Using AM05 in VASP, we calculate the density of states near the Fermi level of 11 crystals that contain magnesium one at a time until one comes to 0.34 states/eV per atom, within 0.01 states/eV per atom. The crystal structures had been relaxed with PBEsol before these calculations. The table below lists the known mean atomic mass of each candidate.

| candidate | structure | mean atomic mass (u) |
|---|---|---|
| Mg2CuAuSi2 | F222 | 60.9 |
| Mg2CdSnS4 | P4/mmm | 51.0 |
| Mg2CdSnO4 | P4/mmm | 43.0 |
| NaMgGa2Ge2 | P3m1 | 55.3 |
| MgGeAsP | R3m | 50.7 |
| MgGa2AgGe2 | P3m1 | 69.5 |
| Mg2MnZnO4 | P4mm | 29.1 |
| LiMgGa2Ge2 | P3m1 | 52.7 |
| Mg2CdSnSe4 | P4/mmm | 74.5 |
| MgZnGa2Ge2 | P3m1 | 62.4 |
| MgCuAg | Imma | 65.2 |

Previous results for crystals that contain magnesium point to a simple trend, in which those with a higher mean atomic mass mostly also have a higher density of states near the Fermi level. The choice of candidates follows this trend.

The first candidate is LiMgGa2Ge2, and its density of states near the Fermi level comes out as 0.29 states/eV per atom. That is too low, so next comes a crystal with a higher mean atomic mass: NaMgGa2Ge2, whose mean atomic mass is 55.3 u. It gives 0.27 states/eV per atom. The result for NaMgGa2Ge2 moved away from the target, against the rule of thumb, so the mean atomic mass is not all that counts. We carry on with the search. To bring the result up, we choose MgZnGa2Ge2, whose mean atomic mass is higher at 62.4 u. The calculation gives 0.34 states/eV per atom. This is the crystal we were looking for, and the search ends here.